### Search over biaxial strain in the (0001) plane for a wanted volume per atom of SnPbP2 (R3m)

Here the biaxial strain in the (0001) plane is varied until the calculated volume per atom of SnPbP2 (R3m) lies within 0.100 Å³ of 32.480 Å³. All runs use PBE+D3(BJ) in VASP 6.6.1. Runs are possible only at the following settings: 0, +1.5, +3 and +4.5 %.

The search begins at 0 %, where the calculation gives 30.497 Å³. It is known that stretching a crystal usually gives it more volume. With the value so far too low, the workflow continues on the side this indicates and calculates +3 %, which yields 31.934 Å³. The linear estimate from the last two runs is about +4.1 %. Taking the nearest available setting, +4.5 %, the calculation gives 32.516 Å³. At +4.5 %, the value of 32.516 Å³ satisfies the target, so the search stops here after three runs.